The task is to pick, from 11 films with (101) faces, a crystal whose work function is 5.4 eV, give or take 0.1 eV. Each candidate is calculated in turn with PBE, using the unnamed plane-wave code. Earlier calculations give us the mean nearest-neighbour distance of every candidate. These values are collected in the following table.

\begin{tabular}{lrrr}
\hline
candidate & crystal structure & film & mean nearest-neighbour distance (Å) \\
\hline
Zr2Al(101) & I4/mcm & 12.7 Å & 2.824 \\
ZnAuPd2(101) & – & 9 Å, Au at the surface & 2.611 \\
Al2Fe3Ni5(101) & – & 10 Å, Al at the surface & 2.493 \\
TiCu(101) & P4/nmm & 8.3 Å & 2.576 \\
PtRh(101) & P4/mmm & 15.8 Å & 2.736 \\
NaBi(101) & P4/mmm & 8.5 Å & 3.362 \\
CuO(101) & P4\_2/mmc & 7.7 Å & 1.877 \\
TiV4Si3(101) & I4/mcm & 8.5 Å & 2.459 \\
FeO(101) & P4\_2/mmc & 9.9 Å & 1.889 \\
Cu3SeO2(101) & – & 8 Å, Se at the surface & 1.989 \\
MgZnPd2(101) & – & 9 Å, Mg at the surface & 2.629 \\
\hline
\end{tabular}

Earlier results for films with (101) faces show that those with a larger mean nearest-neighbour distance mostly have a smaller work function. We can use this to guide our choice among the candidates.

The first candidate is Zr2Al(101). Its work function comes out as 3.6 eV.

Too low. So the next pick has a smaller mean nearest-neighbour distance. CuO(101), with 1.877 Å, gives 5.4 eV.

This falls within the tolerance, so the search is complete after two runs, and this crystal is our answer.